In this section I look for the pressure that brings the lattice parameter a of Si7Ge4PbC4 (P3m1) to 2.9999 Å, within 0.0070 Å, with calculations done in VASP at the PBEsol level. Only the settings 0, 2.5, 5 and 7.5 GPa were available for the runs.

A first run was made at 0 GPa and gave 3.2646 Å. Physics gives a clear hint here: pressure usually shortens the lattice parameters. With the value too high, the next setting to try was 5 GPa, and it produced 3.0034 Å. This value is sufficiently close to the target, and so no further runs were needed.